We determine the pressure at which ZnIn2O4 (Pnma) has a lattice parameter b of 3.2851 Å. The tolerance is 0.0030 Å. Calculations use SevenNet-0 as implemented in SevenNet. Calculations are available only at 0, 1.5, 3, 4.5 and 6 GPa.

The first run, at 0 GPa, gives 3.3320 Å.

The result to date is too high. The next step follows from the fact that pressure usually shortens the lattice parameters. Setting 1.5 GPa gives 3.3160 Å.

Fitting a straight line to the last two points gives roughly 4.4 GPa. The nearest setting we can use is 4.5 GPa. It returns 3.2855 Å.

At 4.5 GPa, we obtain 3.2855 Å. This satisfies the target of 3.2851 Å.

All runs are listed below in the order in which they were made.

```
pressure (GPa),b (Å)
0,3.3320
1.5,3.3160
4.5,3.2855
```